Among 13 crystals that contain silicon, I searched for one with a Young's modulus of 287.3 GPa, within 10.0 GPa. The calculations used LDA in GPAW 26.7.0, one candidate per run.

The volume per atom of every candidate is already known from earlier calculations. I have listed them below.

| candidate | structure | volume per atom (Å³) |
|---|---|---|
| RuSi | P2_13 | 12.72 |
| Mg2SiPbP4 | I-4 | 22.78 |
| Si3SnO8 | Pmmm | 8.79 |
| TiSi3Ge4 | P-43m | 21.83 |
| SiGeSn2 | Pmm2 | 26.82 |
| TiSi4C5 | R3m | 10.65 |
| TiSiSe | P4/nmm | 15.37 |
| SiC | zinc blende | 10.19 |
| HfSiC2 | P3m1 | 12.72 |
| SiGe2 | Pmn2_1 | 21.38 |
| SiGe | zinc blende | 20.95 |
| Al2Si2TeS | P2/m | 23.49 |
| Si2Ge3Sn | I-4m2 | 22.97 |

I went by a trend seen in earlier results for crystals that contain silicon. Those with a larger volume per atom mostly have a lower Young's modulus.

1. The search began with SiGeSn2. That gives 85.9 GPa.
2. The value is too low. Next came SiGe, with a smaller volume per atom of 20.95 Å³. That gives 143.1 GPa.
3. Too low, so I picked TiSiSe, whose volume per atom is smaller at 15.37 Å³. Its result is 237.1 GPa.
4. That is too low. So the next candidate has a smaller volume per atom: RuSi, at 12.72 Å³. It gives 288.8 GPa.

So this is the crystal that meets 287.3 GPa.